The search looks for the biaxial strain in the (010) plane that brings the mean nearest-neighbour distance of Gd3RuO7 (Cmcm) to 2.0759 Å within 0.0006 Å, using PBEsol calculations in VASP. Only the settings -2.25, -1.5, -0.75 and 0 % are available for runs.

The search starts at 0 % with a result of 2.0791 Å. With the value too high, the search moves toward -0.75 % because stretching a crystal usually moves its atoms apart. That run gives 2.0772 Å.

Drawing a straight line through the last two runs puts the target at about -1.26 %. The run at -1.5 %, nearest to it, gives 2.0744 Å. Between -1.5 % and -0.75 %, two neighbouring settings, the result passes 2.0759 Å without either run falling within the tolerance. The best available setting is -0.75 %, with 2.0772 Å, and a linear estimate puts the target at about -1.10 %.

The complete list of runs, in chronological order, is as follows.

| strain (%) | mean nearest-neighbour distance (Å) |
|---|---|
| 0 | 2.0791 |
| -0.75 | 2.0772 |
| -1.5 | 2.0744 |